Calculations with r2SCAN+D4 in the unnamed plane-wave code were used to establish the strain along [001] under uniaxial stress at which As2H2C9S2Cl2 (P-1) attained a minimum direct gap of 0.945 eV, with a tolerance of 0.006 eV. The grid of settings comprised -3, -1.5, 0, +1.5 and +3 % only.

The search began at -3 %, where the value was 0.899 eV.
Since the result from the extreme setting used first was too low, all remaining candidates lay on one side of it. The run with 0 % followed and yielded 0.982 eV.
From the last two points, a linear estimate put the target at roughly -1.3 %. The closest setting, -1.5 %, was used next and gave 0.945 eV.
This was within the tolerance, and the search ended.